**Picking a crystal from crystals of the Cu3Au type by its elastic constant C44**

Which of these 10 crystals of the Cu3Au type has an elastic constant C44 of 48.33 GPa, within 5.00 GPa? I calculated the elastic constant C44 with PBEsol in GPAW 26.7.0, one candidate at a time.

Earlier calculations already give the volume per atom for all candidates. Here they are:

```
candidate  volume per atom (Å³)
FeCo3                      10.7
TiCo3                      11.2
Ti3Ag                      16.4
YGa3                       18.6
InAg3                      17.7
GaIr3                      14.1
HfCo3                      12.5
CaCd3                      23.5
ZrCo3                      12.6
ScNi3                      12.2
```

Among crystals of the Cu3Au type, a larger volume per atom has mostly gone with a lower elastic constant C44 in earlier results, so I let that guide which candidate to try. For FeCo3, the first one I calculated, the elastic constant C44 is 151.78 GPa. To bring the value down I chose InAg3, with a larger volume per atom (17.7 Å³). It gives 46.06 GPa. That is close enough to 48.33 GPa, so the search ends with this crystal.